## On locating a prescribed density of states near the Fermi level among films that contain barium

Among 11 films that contain barium, a crystal is sought whose density of states near the Fermi level is 1.1 states/eV per atom, to within 0.1 states/eV per atom. For this purpose the density of states near the Fermi level is calculated candidate by candidate with PBE using GPAW.

From earlier calculations, the mean nearest-neighbour distance is known for each of the candidates. The table below gives these values.

```
candidate           crystal structure                    film  mean nearest-neighbour distance (Å)
BaSi(100)                           –  8 Å, Ba at the surface                               2.9250
Ba2SrHg3(110)                       –  8 Å, Ba at the surface                               3.4163
Ba2Sc2Si2GePb(010)                  –  8 Å, Pb at the surface                               2.7910
BaPd2As2(100)                  I4/mmm                   9.0 Å                               2.6685
BaScSiGe(010)                    Amm2                   4.3 Å                               2.7522
BaHfCCl(11-20)                    R3m                   5.4 Å                               2.3550
Ba6AlSn2As3(010)                    –  8 Å, Sn at the surface                               3.0802
BaCu(10-10)                  P6_3/mmc                  11.7 Å                               2.8737
Ba2Sc2AlSi2Ge(010)                  –  8 Å, Al at the surface                               2.7671
Ba3Al3SiGe2(10-10)                R32                   8.7 Å                               2.8364
BaCaSi4(11-20)                      –  8 Å, Ba at the surface                               2.6281
```

The choice is guided by a trend seen in earlier results for films that contain barium: among them, a larger mean nearest-neighbour distance mostly goes with a higher density of states near the Fermi level.

The search begins with BaSi(100), and its density of states near the Fermi level is found to be 0.9 states/eV per atom. To raise the result, a crystal with a larger mean nearest-neighbour distance is required, and Ba6AlSn2As3(010), with 3.0802 Å, is selected. It gives 0.9 states/eV per atom. Since the value falls short of the target, a candidate with a larger mean nearest-neighbour distance is chosen, namely Ba2SrHg3(110) (3.4163 Å). The calculation yields 1.1 states/eV per atom. The target of 1.1 states/eV per atom is met within the tolerance, and the search among the crystals ends here.